The aim is to find which of 11 crystals that contain mercury has an elastic constant C12 of 50 GPa, to within 1 GPa. The elastic constant C12 is calculated for one candidate at a time with Stillinger-Weber in LAMMPS 22 Jul 2025.

Previously calculated values of the volume per atom are as follows for each candidate.

```
candidate             volume per atom (Å³)
ZnHg2SeS2 (I-4m2)                     24.1
CdHg4Te5 (I-4m2)                      33.8
Hg3SeS2 (P31m)                        26.1
Zn2Hg2TeSe2S (P3m1)                   25.8
ZnHgSeS (P3m1)                        23.8
Zn2HgTe3 (I-4m2)                      30.1
CdHg3Se2S2 (P3m1)                     26.5
Zn3Cd2HgSe6 (P3m1)                    25.1
Cd2HgS3 (P3m1)                        24.9
Cd4HgSe2S3 (R3m)                      26.0
Zn3Hg3TeSe3S2 (P31m)                  25.2
```

In earlier results for crystals that contain mercury, those with a larger volume per atom have mostly had a lower elastic constant C12. This trend, which holds for crystals that contain mercury, is used to guide the choice.

The search starts with CdHg4Te5, which gives 28 GPa. The result falls short of the target, so a crystal with a smaller volume per atom is needed. Hg3SeS2, with 26.1 Å³, gives 49 GPa. This is the crystal that matches 50 GPa, so the search finishes here.